For AlGa3O6 (R3), we look for the share of Ga replaced by Sc that brings the lattice parameter a to 5.228 Å, allowing a tolerance of 0.010 Å. Each run is a TPSS calculation in VASP 6.6.1. The settings open to us are limited to 0, 33.3, 66.7 and 100 %, so only these can be considered.

The first run, at 33.3 %, gives 5.049 Å. Since the result is too low and one run does not show which way to move, a second run follows at 100 %. It yields 5.230 Å. This value is close enough to the target, so the search is finished.